To find the isotropic strain that brings the shortest interatomic distance of BN (wurtzite) to 1.540 Å (within 0.002 Å), I ran a series of LDA calculations with the unnamed code. You can't pick an arbitrary value here. Runs are possible only at -3, -2.4, -1.8, -1.2, -0.6 and 0 %.

At 0 % the result is 1.548 Å. The value so far is too high. Since stretching the lattice lengthens the bonds, the next setting to try is −1.2 %, and that gives 1.530 Å.

From the last two results, a straight line hits the target at roughly −0.53 %. The nearest setting, −0.6 %, gives 1.539 Å. That meets the target within the tolerance, and the search ends here.